At what strain along [100] under uniaxial stress does the transverse strain of HfTiO4 (P2_1) reach −0.23 %, within 0.02 %? Calculations with PET-MAD-S 1.6+D3(BJ) in UPET answer this. For this search, the available settings are -1, -0.5, +0.5 and +1 %. Values in between cannot be calculated.

Run one is at +0.5 %. It yields −0.12 %. Here the result is too high. It is known that a crystal that is stretched in one direction usually shrinks across it. Following this, we try +1 %. It yields −0.24 %.

That is close enough to −0.23 %. The search stops after two runs. Interpolating between the runs, the value would be exactly −0.23 % near +0.958 %.